# Finding the biaxial strain in the (100) plane that gives Ni3PdSi2Ge2 (Pm) a chosen volume per atom

Calculations with PET-OMat-S in UPET 0.3.1 seek the biaxial strain in the (100) plane at which the volume per atom of Ni3PdSi2Ge2 (Pm) equals 13.930 Å³, within 0.010 Å³. The possible settings are 0, +0.8, +1.6 and +2.4 %. Values between them were not calculated.

The first run is made at +0.8 %. The result is 13.760 Å³. So far the value was too low. The search moved to +1.6 % because stretching a crystal usually gives it more volume. This run gave 13.848 Å³.

A straight line through the last two runs reaches the target at about +2.35 %. The nearest available setting is +2.4 %. It gives 13.932 Å³. The value is within the tolerance of the target, so the search stopped.

The following table summarizes the runs. Their order is the order in which they were made.

```
strain (%)  volume per atom (Å³)
0.8                       13.760
1.6                       13.848
2.4                       13.932
```